The question is this. At what biaxial strain in the (001) plane does the volume per atom of FeCoB2 (Pmc2_1) reach 7.584 Å³, within 0.010 Å³? We answer it with PET-OMat-S calculations in UPET. We can only run the calculations at -3.6, -2.4, -1.2 and 0 %.

The first run is at 0 %. It gives 7.840 Å³. The result so far is too high. Physics gives a guide here: stretching a crystal usually gives it more volume. Following it, we choose -1.2 % and obtain 7.745 Å³.

On a straight line through the last two results, the target lies at about -3.2 %. At -3.6 %, the nearest available setting, we get 7.577 Å³. The result falls within the tolerance. No further runs are needed.